Which of 8 crystals of space group P4/mmm has a volume per atom of 19.07 Å³, within 0.20 Å³, was determined by calculating the volume per atom of the candidates one by one with MACE-MPA-0 in MACE. The table below summarizes the mean atomic mass of the candidates, which was known prior to the search.

| candidate | mean atomic mass (u) |
|---|---|
| NaBi | 116 |
| NaLaHf2O6 | 61 |
| MnZn4Ni3 | 62 |
| CuPbO2 | 76 |
| Sc2PtIr | 119 |
| InPd2Sn | 112 |
| NbMo3 | 95 |
| Sr3Ru2SnO9 | 49 |

The choice of the next candidate was based on earlier results for crystals of space group P4/mmm, according to which a higher mean atomic mass is mostly accompanied by a larger volume per atom. A value of 16.31 Å³ was obtained for the first candidate, NbMo3. As the value was too low, InPd2Sn was taken next because of its higher mean atomic mass of 112 u. A value of 19.11 Å³ was obtained. With this value, the crystal sought was found, and no further candidates were examined.